Choosing the biaxial strain in the plane normal to [111] for a desired band gap in AlN (zinc blende)

Using r2SCAN as run in the unnamed code, calculations are performed for AlN (zinc blende) at several values of the biaxial strain in the plane normal to [111] until its band gap lies within 0.01 eV of 3.86 eV. Only the settings -2.5, -2.08, -1.67, -1.25, -0.83, -0.42 and 0 % are available for the runs.

The first calculation, at 0 %, gives 3.94 eV. The search began at one of the two extreme settings, and the value obtained there was too high. This leaves only the settings on a single side as options, and -1.25 % was run next. It gave 3.90 eV. A straight line through the last two results reaches the target at about -2.50 %. The nearest available setting is -2.5 %, which gives 3.84 eV. Drawing a straight line through the last two runs places the target near -2.08 %. The closest setting that can be used is -2.08 %, and there the result is 3.86 eV. The value now agrees with the target of 3.86 eV within the tolerance, and the search is complete after four runs.